**Which of the crystals that contain silver has the wanted maximum zone-centre phonon frequency without LO shift?**

The task is to find, among 11 crystals that contain silver, a crystal whose maximum zone-centre phonon frequency without LO shift is 125 cm⁻¹. A deviation of 9 cm⁻¹ is allowed. The calculations use PBE+D3 in CP2K 2026.2, one crystal after another. For every candidate we already know the mean atomic mass. The table gives it.

```
candidate           mean atomic mass (u)
Ag2PbAsI (P3m1)                   124.95
AgInTe2 (I-42d)                   119.47
LiIn2AgSe4 (I-4)                   82.54
Cs2InAgBr6 (Fm-3m)                 96.79
CuAgHgI4 (P222)                   125.66
In2Ag4SnSb (Pmm2)                 112.70
LiGaAg2 (Heusler)                  73.10
AgBr (rock salt)                   93.89
LiAg (CsCl type)                   57.41
AgSb (WC type)                    114.81
Li3Ag (Fm-3m)                      32.17
```

To choose, we look at earlier results for crystals that contain silver. There, a lower maximum zone-centre phonon frequency without LO shift mostly goes with a higher mean atomic mass.

1. Start with LiGaAg2. Its maximum zone-centre phonon frequency without LO shift is 351 cm⁻¹.
2. The result lies above the target. So we turn to Ag2PbAsI, which has a higher mean atomic mass of 124.95 u. Its value is 185 cm⁻¹.
3. We are too high. A crystal with a higher mean atomic mass should help. CuAgHgI4 has 125.66 u and gives 129 cm⁻¹.

So this is the crystal we wanted. The search took three runs.